The question here is which of 11 crystals that contain selenium has a static permittivity of 8.17, to within 0.40. We calculate the static permittivity for one candidate at a time with PBEsol in VASP. The table below lists the band gap for each candidate, taken from earlier calculations.

| candidate | band gap (eV) |
|---|---|
| Mg3Se2S (P3m1) | 2.558 |
| MgSe (wurtzite) | 2.524 |
| Mg2SeS (P-4m2) | 2.707 |
| Y2SeO2 (P-3m1) | 2.031 |
| Ba4SeS3 (Pm-3m) | 1.970 |
| Mg8TeSeS6 (Pm) | 1.941 |
| TaTl3Se4 (I-43m) | 2.008 |
| K8SeS3 (Pm-3m) | 2.264 |
| Zn6Se5S (P31m) | 1.386 |
| Mg2SeS (P4/mmm) | 2.121 |
| Mg2Zn2SeS3 (Amm2) | 2.114 |

Earlier results for crystals that contain selenium show that those with a larger band gap mostly have a lower static permittivity, which guides the choice.

The search begins with Mg2SeS (P-4m2), giving 6.97. The value falls short of the target, which points to a smaller band gap. The next candidate is Mg3Se2S, with 2.558 eV, giving 7.07. The result is too low. Choosing a smaller band gap, we take MgSe, whose band gap is 2.524 eV, and get 7.27. Too low, then, so we look for a smaller band gap and pick K8SeS3 (2.264 eV). The result is 6.16. Contrary to the rule of thumb, K8SeS3 takes us further from the target. The band gap evidently does not decide everything, and we carry on. Since the value is too low, a crystal with a smaller band gap comes next. That is Mg2Zn2SeS3, at 2.114 eV, and it yields 8.11. This crystal is the one sought, which ends the search after five runs.